Task: find which of 13 crystals that contain nickel has a phonon-limited resistivity at 300 K of 23.37 μΩ cm, within 0.70 μΩ cm. Phonon-limited resistivity at 300 K is calculated one candidate at a time with PBEsol in the unnamed code. Earlier calculations provide the following Drude plasma energies for the candidates.

```
candidate              Drude plasma energy (eV)
NiRu (P4/nmm)                             6.951
NiSe (NiAs type)                          5.338
Ni2B (I4/mcm)                             4.939
Al3NiPtIr (P4mm)                          5.278
NiPdSn2 (P-3m1)                           6.883
Ti2NiMo (Heusler)                         3.702
Sr2NiCuAs2 (P-6m2)                        3.305
Al2NiCu (Heusler)                         7.183
LaNi2P2 (I4/mmm)                          4.024
Mg2Ni3P (R-3m)                            4.945
InNiSb (half-Heusler)                     5.277
LuNi2B2C (I4/mmm)                         4.676
Al2NiPt (Heusler)                         7.287
```

The choice is guided by earlier results for crystals that contain nickel: where the Drude plasma energy is higher, the phonon-limited resistivity at 300 K is mostly lower.

1. Starting with Ni2B, the calculated phonon-limited resistivity at 300 K is 8.15 μΩ cm.
2. Ti2NiMo follows, chosen for its lower Drude plasma energy of 3.702 eV. Result: 11.70 μΩ cm.
3. To raise the value, Sr2NiCuAs2 (Drude plasma energy 3.305 eV, so lower) is tried: 23.37 μΩ cm.

With this result inside the tolerance, this crystal is the answer. The search ends.